Target: a Fermi velocity of 4.31 ×10⁵ m/s ± 0.02 ×10⁵ m/s for TiAl3 (I4/mmm). Setting varied: biaxial strain in the (001) plane. Method: LDA in VASP 6.6.1. Runs are available only at -0.75, 0, +0.75 and +1.5 %.

The first run, at 0 %, gives 4.64 ×10⁵ m/s. Too high, but one run gives no direction. A second run at +1.5 % yields 4.31 ×10⁵ m/s. The result matches the target of 4.31 ×10⁵ m/s within the tolerance, so the search stops after two runs.